This search examines 10 crystals of space group F-43m that contain tin for an elastic constant C44 of 26.8 GPa, with a tolerance of 4.0 GPa. Each candidate is calculated individually with PBEsol, using the unnamed code. For each candidate, the volume per atom is available from earlier calculations. The values are as follows.

<table>
<tr><th>candidate</th><th>volume per atom (Å³)</th></tr>
<tr><td>Fe2RuSn</td><td>13.8</td></tr>
<tr><td>LiAgAuSn</td><td>17.5</td></tr>
<tr><td>Fe2PtSn</td><td>14.6</td></tr>
<tr><td>SnSiO4</td><td>22.4</td></tr>
<tr><td>Cu2AgSn</td><td>15.5</td></tr>
<tr><td>Mg4SiSnO8</td><td>10.4</td></tr>
<tr><td>SnTeS</td><td>27.9</td></tr>
<tr><td>Fe2CoSn</td><td>12.8</td></tr>
<tr><td>LiInAuSn</td><td>20.0</td></tr>
<tr><td>LiScAuSn</td><td>18.1</td></tr>
</table>

For crystals of space group F-43m that contain tin, earlier results indicate that the elastic constant C44 is mostly lower where the volume per atom is larger. This trend is used to choose the next candidate.

Starting with Fe2CoSn, one obtains an elastic constant C44 of 111.4 GPa.

This is too high, so a crystal with a larger volume per atom is taken next. The choice is SnSiO4, with a volume per atom of 22.4 Å³, and it gives 35.3 GPa.

The value is above the target. A larger volume per atom is therefore sought, and SnTeS (27.9 Å³) is calculated next, giving 6.9 GPa.

On the basis of the results so far and the rule that guided the search, the wanted crystal should have a volume per atom between 22.4 Å³ and 27.9 Å³. None of the remaining untried candidates lies in that range, so the search ends here without a match. The closest result was that of SnSiO4, with 35.3 GPa.